# Search among crystals of space group F-43m for a target density

This entry searches 9 crystals of space group F-43m for a density of 5.56 g/cm³ within 0.40 g/cm³. Each candidate is calculated in turn with PBEsol in GPAW 26.7.0. The candidates and their mean atomic masses, known in advance:

```
candidate   mean atomic mass (u)
BaCaMgTeO6                 42.53
In5CuSe8                   90.67
ZnSeO4                     34.72
Al5CuSe8                   59.30
Cu2AuBi                   133.26
SrLiTiH6                   16.50
LiCdAuSn                  108.76
Ga5CuSe8                   74.57
ZnNiAuPd                  106.87
```

Among crystals of space group F-43m, a higher mean atomic mass has mostly gone with a higher density in earlier results. The choice of the next candidate relies on this, within crystals of space group F-43m only. LiCdAuSn comes first and gives 9.64 g/cm³. Too high: the search moves to a lower mean atomic mass, choosing Ga5CuSe8 (74.57 u). The result is 5.76 g/cm³. This crystal is the one that was looked for. No further candidates are checked.